We search 11 crystals of space group Pmm2 for a Young's modulus of 99 GPa, within 3 GPa, using EAM calculations in LAMMPS 22 Jul 2025, one candidate after another.

Earlier calculations give the mean nearest-neighbour distance of each candidate, listed in the table below.

| candidate | mean nearest-neighbour distance (Å) |
|---|---|
| Fe2Ni3Pd2Pt | 2.5492 |
| Fe3Ni4Pd4Pt | 2.5459 |
| FeCo7 | 2.5025 |
| Fe8Co4Ni3Pd | 2.5072 |
| Fe2CoNi3Pd2 | 2.5288 |
| NiAg3 | 2.7896 |
| Fe2Ni4PdPt | 2.5061 |
| FeCo2Pt | 2.4995 |
| ZrPd6Mo | 2.7851 |
| FeCoNi2 | 2.5040 |
| Fe2Co2Ni3Pd | 2.5168 |

The choice is guided by earlier results for crystals of space group Pmm2, where a lower Young's modulus is mostly found together with a larger mean nearest-neighbour distance.

As a first candidate, Fe2Co2Ni3Pd gives 146 GPa.

The result is too high, so the search moves to a larger mean nearest-neighbour distance. For NiAg3, with 2.7896 Å, the value is 97 GPa.

Since the result lies within the tolerance, the search is over and this crystal is the one sought.